For Al2GaInO6 (Cm), which biaxial strain in the (010) plane brings the effective hole mass to 2.54 mₑ? We accept a result within 0.02 mₑ. Calculations are done with LDA, using SIESTA 5.4.2. The structures used here come from an earlier relaxation with PBEsol. Only -3, -1.5, 0 and +1.5 % can be used as settings.

We start at 0 %. The result is 2.60 mₑ.

That is above the target. A single run cannot tell the direction, so we also try -1.5 %. It gives 2.53 mₑ. That is close enough to 2.54 mₑ. We stop here.